For 9 crystals of four elements, the elastic constant C12 is computed one by one with MACE-MPA-0 using MACE 0.3.16, until a value of 138 GPa within 4 GPa is found. Earlier calculations have given the mean nearest-neighbour distance for every candidate. These values are collected below.

```json
[
  {"candidate": "RbScFeN2 (P-4m2)", "mean nearest-neighbour distance (Å)": 2.30},
  {"candidate": "K2NaCrF6 (Fm-3m)", "mean nearest-neighbour distance (Å)": 2.20},
  {"candidate": "La2TiCuO6 (Fm-3m)", "mean nearest-neighbour distance (Å)": 2.11},
  {"candidate": "SrTaNiAs2 (I-4m2)", "mean nearest-neighbour distance (Å)": 2.69},
  {"candidate": "Ca4BiAsO (I4mm)", "mean nearest-neighbour distance (Å)": 2.63},
  {"candidate": "Th2SbIO2 (P4mm)", "mean nearest-neighbour distance (Å)": 2.70},
  {"candidate": "AlCoRuSn (P4mm)", "mean nearest-neighbour distance (Å)": 2.62},
  {"candidate": "Hf2ZnCdO6 (R3)", "mean nearest-neighbour distance (Å)": 2.08},
  {"candidate": "HfV2Si3C6 (P31m)", "mean nearest-neighbour distance (Å)": 1.92}
]
```

In earlier results for crystals of four elements, the mean nearest-neighbour distance and the elastic constant C12 mostly change in opposite directions: a larger mean nearest-neighbour distance is accompanied by a lower elastic constant C12. The choice of candidates follows this trend.

The first candidate is K2NaCrF6, and its elastic constant C12 comes out as 20 GPa. The value falls short of the target. Next, HfV2Si3C6 is chosen for its smaller mean nearest-neighbour distance (1.92 Å), and 139 GPa is obtained. This crystal is accordingly taken as the one that was looked for, and no further crystals are examined.